## Search over share of Si replaced by Sn for a chosen band gap of Si3Ge3N8 (Pm)

The task is to find the share of Si replaced by Sn at which the band gap of Si3Ge3N8 (Pm) reaches 1.461 eV, within 0.100 eV. Calculations with PBEsol in VASP answer this. Calculations are available only at 0, 33.3, 66.7 and 100 %.

The first run is at 100 %. It gives 0.714 eV. A value that is too low came from the first run. That run used a setting at the end of the range. The remaining candidates all lie on one side. 66.7 % comes next. The result is 1.430 eV. The target of 1.461 eV is reached within the tolerance. The search ends after two runs.